# Matching a set minimum direct gap within a group of crystals of space group P3m1

This search covers 10 crystals of space group P3m1. The goal is a minimum direct gap of 3.21 eV, within 0.10 eV. Candidates are calculated one at a time with r2SCANh in the unnamed plane-wave code. These calculations start from structures relaxed with PBEsol. The table below lists the candidates with their known mean atomic mass.

```
candidate    mean atomic mass (u)
AlGa3In2Sb6                  99.7
Al3As2P                      43.6
AlGa3In2As6                  76.3
In3As2P                      87.5
MgCd3O4                      53.2
AlGa3In2N6                   45.8
MgZn3O4                      35.6
Ga3As2P                      65.0
La3YO6                       60.2
AlGa3In2P6                   54.3
```

Earlier results for crystals of space group P3m1 show a trend. Those with a higher mean atomic mass mostly have a smaller minimum direct gap. We use this to choose the next candidate. First comes AlGa3In2As6. The calculated minimum direct gap is 0.81 eV. We are below the target. Next is Al3As2P, with a lower mean atomic mass of 43.6 u. Its result is 3.25 eV. The result is close enough to the target. This crystal is the answer.